### Screening crystals that contain nitrogen for a target longitudinal speed of sound

The task is to find, among 12 crystals that contain nitrogen, one whose longitudinal speed of sound is 7.06 km/s within 0.20 km/s. Calculations use SevenNet-l3i5 in SevenNet 0.13.0, one crystal at a time. The table gives the known mean atomic mass for every candidate.

```
candidate  structure  mean atomic mass (u)
Ta3W3C2N          P3                125.82
YAlGa4N6          Cm                 39.90
Ti7NbN8         C2/m                 33.75
Ta7WCN5         Amm2                109.47
Sc4GaN5       I4/mmm                 31.96
Al4CN2O        I-42m                 20.49
Ta2W3C2N3         Pm                 97.95
Y6AlN7          C2/m                 47.03
SiGe5N8         R-3m                 35.95
BaCNClO       P2_1/m                 42.96
YSc2AlN4      I4/mmm                 32.73
ZrTi2TaN4       C2/m                 52.99
```

Earlier results for crystals that contain nitrogen show that those with a higher mean atomic mass mostly have a lower longitudinal speed of sound. This guides the choice here.

First: Ta2W3C2N3, with a longitudinal speed of sound of 5.90 km/s. The result falls short, so the search moves to a lower mean atomic mass: ZrTi2TaN4 (52.99 u) yields 7.07 km/s. ZrTi2TaN4 hits the target of 7.06 km/s with 7.07 km/s, after two runs.